The search covers 14 crystals that contain germanium for a transverse speed of sound of 1.46 km/s ± 0.10 km/s. Each candidate is calculated separately with PET-MAD-S 1.6 in UPET 0.3.1. The volume per atom of each candidate is known from earlier calculations and is listed below.

| candidate | structure | volume per atom (Å³) |
|---|---|---|
| Si8Ge6SnPb5 | Pm | 26.73 |
| Si4GeSn | Imm2 | 22.80 |
| HgGeTe2 | R-3m | 27.56 |
| Pd3PtGe4 | Pm | 16.26 |
| W2Mo2Si5Ge3 | Pm | 13.94 |
| PtGe4Te3Se2 | Cm | 23.98 |
| Si9Ge | Cm | 20.40 |
| Si2GeC | P-4m2 | 14.95 |
| Si5Ge8Sn3 | Pmm2 | 23.98 |
| Si7GeSn3C3 | Cm | 18.09 |
| Ru4Si3Ge | R3 | 13.42 |
| GeSnPb2 | R3m | 35.44 |
| ZrPd3Si3Ge | Pm | 15.82 |
| Si6Ge7Sn | R3m | 22.37 |

Among crystals that contain germanium, a larger volume per atom has mostly gone with a lower transverse speed of sound in earlier results. The search uses this to choose candidates.

Candidate one, Si6Ge7Sn, yields 3.18 km/s. The result is above target. Next is GeSnPb2, with a larger volume per atom of 35.44 Å³, giving 1.49 km/s. This is close enough to 1.46 km/s. The crystal sought has been found after two runs.